Target Young's modulus: a search through crystals of space group Pmm2 that contain platinum

Task: find which of 10 crystals of space group Pmm2 that contain platinum had a Young's modulus of 105.08 GPa, within 6.00 GPa. The Young's modulus was calculated with SevenNet-l3i5 in SevenNet 0.13.0, one candidate at a time.

For each candidate the formation energy had been calculated before. The table gives these values.

| candidate | formation energy (eV/atom) |
|---|---|
| ZnCoPdPt | -0.2072 |
| Cu3Pt3SnSb | -0.1835 |
| PtIrW2 | -0.2989 |
| Ga2Cd3Pt3 | -0.2912 |
| MnCoPd3Pt3 | -0.1670 |
| FeNi2Pt | -0.1250 |
| MnCoNiPt | -0.0844 |
| Pt4PbBi2Sb | -0.3188 |
| Fe2Ni2Pd3Pt | -0.0999 |
| Fe3CoNi5Pt3 | -0.1367 |

Earlier results for crystals of space group Pmm2 that contain platinum showed that those with a higher formation energy mostly had a higher Young's modulus. This guided the choice of candidates.

The first crystal calculated was Ga2Cd3Pt3, with a result of 43.50 GPa.

Below target, so the search went to ZnCoPdPt, whose formation energy of -0.2072 eV/atom is higher. Result: 105.20 GPa.

Its result lay within the tolerance, so this was the crystal looked for. The search ended after two runs.